## The pressure at which BaPbNCl (Pmm2) attains a prescribed Fermi velocity

Calculations with vdW-DF3-opt1 in Quantum ESPRESSO 7.5 are used to find the pressure at which the Fermi velocity of BaPbNCl (Pmm2) matches 4.45 ×10⁵ m/s, with a tolerance of 0.04 ×10⁵ m/s. Runs were possible at 0, 1.5, 3, 4.5 and 6 GPa only, and the discussion below is confined to these settings.

A first run is made at 0 GPa, yielding 3.96 ×10⁵ m/s. With the initial run placed at the end of the range and its result lying below the target, every remaining candidate setting lies on a single side. Of these, 3 GPa is taken next, and it gives 4.43 ×10⁵ m/s. The result agrees with the target of 4.45 ×10⁵ m/s to within the tolerance, so no further runs are required.